We sought the biaxial strain in the (001) plane at which the density of BaTa2PbO6 (P4/mmm) reached 9.696 g/cm³ to within 0.030 g/cm³, using r2SCAN calculations in VASP 6.6.1. Only the settings -2, -1, 0, +1 and +2 % were accessible to the calculations.

A first run at 0 % gave 9.829 g/cm³. Because stretching a crystal usually lowers its density, and the value so far was too high, we moved to +1 %. It gave 9.694 g/cm³. It was within the tolerance, so the search stopped there.